A Grüneisen parameter of 1.03, within 0.01, was sought for CuI (zinc blende) by varying the pressure. All runs were performed with PBEsol in Quantum ESPRESSO 7.5. Calculations can be performed only at the following settings: 0, 0.5, 1 and 2 GPa.

The first run, at 0 GPa, gave 1.30. With the first run placed at the end of the range and its value found to be too high, the settings on one side were excluded. The calculation at 0.5 GPa followed and gave 1.22. A linear estimate from the last two runs places the target near 1.69 GPa. The run was made at 2 GPa, the closest setting available, and gave 1.03. The value agrees with the target of 1.03 within the tolerance, and the search was therefore stopped after three runs.